This search looks for the share of In replaced by Ga at which the mean nearest-neighbour distance of InSe (C2/m) equals 2.68 Å within 0.01 Å. Each run is a PBE+D3(BJ) calculation in VASP. Only the following settings can be used for a run: 0, 25, 50, 75 and 100 %.

The run at 75 % comes first and gives 2.51 Å.

That is too low, and one run does not tell me which way to go, so I make a second run at 25 %. It gives 2.59 Å.

The direction was right, but the step fell short, so the next run is at 0 %. It yields 2.69 Å.

The search is complete after three runs, as the result falls within the tolerance.

Between the runs, the value would pass exactly 2.68 Å near 2.5 %.